At which share of Ta replaced by Nb does the lattice parameter c of TaSe2 (R3m) reach 19.290 Å, within 0.009 Å? We answer this with r2SCAN+D3(BJ) calculations in VASP. The settings available for the runs are 0, 25, 75 and 100 %, and no others.

Run one is at 25 %. It gives 19.262 Å.

This falls short of the target. A second run at 100 % shows how the value responds, giving 19.116 Å.

A linear estimate based on the last two runs gives 11 %. Next is 0 %, the closest available setting, with a result of 19.296 Å.

This meets the target of 19.290 Å within the tolerance. The search is complete.